Among 12 crystals of space group P-3m1, find one with a band gap of 1.023 eV (tolerance 0.080 eV). Calculations: PBEsol in PySCF 2.15.1, one candidate per run. The structures were relaxed with r2SCAN beforehand.

The mean atomic mass is already known for each candidate:

```
candidate,mean atomic mass (u)
Ba2TiNbS6,60.78
TiNbAlC,44.94
SrZn2As2,73.64
BaAl2C2,43.06
Cs3P2Cl9,55.69
SrZn2N2,49.28
K2AgI3,94.46
ZrMoN2,53.80
SrZn2P2,56.07
SrAl2C2,33.12
KIrS2,73.86
CsAu3Te2,163.17
```

Among crystals of space group P-3m1, those with a higher mean atomic mass have mostly had a larger band gap in earlier results. That guides which candidate to try.

I started with K2AgI3. Its band gap comes out as 2.308 eV. Too high. A lower mean atomic mass should help, so TiNbAlC (44.94 u) comes next and yields 0.000 eV. By a linear estimate the target needs a mean atomic mass of about 66.89 u. I ran Ba2TiNbS6 (60.78 u), the nearest remaining, and got 0.000 eV. Too low. A higher mean atomic mass should help, so the next candidate is KIrS2, with a mean atomic mass of 73.86 u. It gives 1.144 eV. Linear estimate: the target sits at a mean atomic mass near 72.48 u. Of the remaining candidates, SrZn2As2 (73.64 u) is closest, giving 0.203 eV. The search stops here with no candidate found. Both the data so far and the guiding rule point to a mean atomic mass between 73.64 u and 73.86 u. No untried crystal has one in that range. The closest after five runs was the value for KIrS2, 1.144 eV.